The task is to find the biaxial strain in its plane that puts the film height of W2MoSe2S4 (single layer) at 3.33 Å, with a tolerance of 0.01 Å. We calculate with PBEsol, using GPAW 26.7.0. The available settings are -3, -1.5, 0, +1.5 and +3 %. There are no runs at any other setting.

The first calculation, at 0 %, yields 3.30 Å.

That is too low, and one run does not tell us which way to go. So a second run at +3 %: it gives 3.23 Å.

Draw a straight line through the last two points: it hits the target near -1.3 %. We take -1.5 %, the closest setting, and get 3.33 Å.

That is within the tolerance, so the search stops here.